Which share of S replaced by Se gives K2S (antifluorite) an entropy at 298 K of 39.86 J/(K·mol of atoms)? We accept any result within 0.30 J/(K·mol of atoms). To find out, we run PET-OMAD-S calculations in UPET 0.3.1. Keep in mind that only a few settings are available. They are 0, 25, 50, 75 and 100 %.

First we try 75 %. We obtain 43.61 J/(K·mol of atoms). The result is above the target. We do not yet know the direction to move. We try 100 % and get 45.24 J/(K·mol of atoms). Let us use a straight line through the last two results. It suggests about 17 %. The closest setting we can run is 25 %. The result there is 40.91 J/(K·mol of atoms). Draw a straight line through the last two runs. It reaches the target at about 7 %. The nearest available setting is 0 %, which gives 39.66 J/(K·mol of atoms). That is what we wanted. The target of 39.86 J/(K·mol of atoms) is reached within the tolerance, and the search ends after four runs.